Our question is this: which pressure brings the change in volume per atom of PbSe (rock salt) to -3.6 %, to within 0.4 %? To find out, we run calculations with SCAN in GPAW 26.7.0. For this question, the runs are limited to 2, 4, 6 and 8 GPa. Other settings cannot be computed here.

For a start, we try 6 GPa, which gives -9.0 %. The result is too low, but a single run does not show which way to move. A second run at 4 GPa gives -6.5 %. Following a straight line through the last two runs, the target should be at about 1.7 GPa. So we try 2 GPa, the nearest available setting, and get -3.5 %. Good, that lies within the tolerance of the target value. The search ends here.